### Choice of biaxial strain in the (001) plane for a target mean nearest-neighbour distance in SrFe2As2 (I4/mmm)

For SrFe2As2 (I4/mmm) I look for the biaxial strain in the (001) plane that brings the mean nearest-neighbour distance to 2.518 Å within 0.001 Å. The runs are rev-vdW-DF2 calculations done in CP2K. Calculations can be done at 0, +1, +2 and +3 % and at no other settings.

Beginning with 0 %, I get 2.512 Å. I next try +1 %, because the current value is too low and stretching a crystal usually moves its atoms apart. The run gives 2.518 Å. This meets the target of 2.518 Å within the tolerance, so no further run is needed.